Out of 12 crystals that contain niobium, we look for a crystal whose maximum zone-centre phonon frequency without LO shift comes to 649 cm⁻¹, allowing 30 cm⁻¹. Its maximum zone-centre phonon frequency without LO shift is computed candidate by candidate with PET-OMat-S in UPET 0.3.1. Earlier calculations give the mean nearest-neighbour distance of each candidate, and these values are listed in the table below.

```
candidate,structure,mean nearest-neighbour distance (Å)
NbWSi2,Immm,2.54
NbAlO4,P-42_1m,1.90
NbW2C3,P6_3/mmc,2.11
NbIr3,Cu3Au type,2.78
NbRuMo2O10,P4mm,1.81
Sc2TiNbAg4,Pmm2,2.89
TiNb2C3,Immm,2.21
TiNb2CN2,Amm2,2.22
Li2NbVO6,R3,1.87
TaNb2,cubic Laves,2.87
ZrTi2NbO8,C222,2.00
Hf2NbMoN4,P3m1,2.24
```

Among crystals that contain niobium, a larger mean nearest-neighbour distance has mostly gone together with a lower maximum zone-centre phonon frequency without LO shift in earlier results, and the search uses this to decide which candidate to try.

The first candidate is TaNb2, and its maximum zone-centre phonon frequency without LO shift comes out as 357 cm⁻¹. Since the value lies below the target, we turn to a crystal with a smaller mean nearest-neighbour distance, namely NbWSi2 with 2.54 Å, and obtain 387 cm⁻¹. The result falls short of the target. We therefore choose NbW2C3, with its smaller mean nearest-neighbour distance of 2.11 Å, and the calculation gives 715 cm⁻¹. If the last two results are joined by a straight line, the target falls at a mean nearest-neighbour distance of about 2.20 Å. The nearest candidate still available is TiNb2C3, at 2.21 Å, with a result of 618 cm⁻¹. The results gathered so far, read alongside the rule that steered the search, point to a mean nearest-neighbour distance somewhere between 2.11 Å and 2.21 Å for the crystal we are looking for. None of the remaining candidates lies in that range, so the search stops here. Of all the crystals computed, TiNb2C3 came nearest, at 618 cm⁻¹.